Sought: the strain along [010] under uniaxial stress that gives AlGaInP3 (Cm) a band gap of 2.144 eV, within 0.020 eV. All runs were made with HSE06@PBE in GPAW 26.7.0. The crystal structures had been relaxed with PBE before these calculations. No settings other than -4.5, -3, -1.5 and 0 % were considered in the calculations.

The search is started at -4.5 %, where 1.856 eV is obtained. A value that was too low was obtained in the first run, which used one of the two extreme settings. The remaining candidates all lay on one side, and -3 % was taken next. The result was 2.013 eV. The target is estimated at about -1.7 % by a straight line through the two latest runs. The nearest setting that can be used is -1.5 %, and it gives 2.156 eV. This value lies within the tolerance, so the search was concluded after three runs.